### Finding a crystal with a set density among crystals that contain oxygen

The question was which of 15 crystals that contain oxygen has a density of 5.2 g/cm³, within 0.2 g/cm³. We calculated the density for one candidate at a time with MACE-MPA-0 in MACE. The mean atomic mass was already known for every candidate and is listed below.

```
candidate	mean atomic mass (u)
KScCo2O6 (P4/mmm)	30
Ti3O (P312)	40
YAgO2 (P6_3/mmc)	57
La3ScO6 (R3)	56
HfSiO4 (I4_1/amd)	45
ScInSi2O7 (C2)	30
SiGeO4 (Ima2)	27
ZrTiN2O (I4mm)	37
SrZr3O6 (P4/mmm)	46
KTaO3 (Fd-3m)	54
ScTi2AuO6 (I-42m)	43
Li2AlRhO4 (P-3m1)	26
BaZrHfSnO6 (R3m)	62
Li3GaO3 (R32)	20
La2O3 (Pnma)	65
```

Earlier results had shown that, for crystals that contain oxygen, the mean atomic mass and density mostly rise together, a higher mean atomic mass going with a higher density. This informed the choice.

The first candidate was KTaO3, and its density came out as 5.9 g/cm³. Since the result was too high, we chose SrZr3O6, with a lower mean atomic mass (46 u). Its result was 5.2 g/cm³. The result was within the tolerance, and the search ended with this crystal.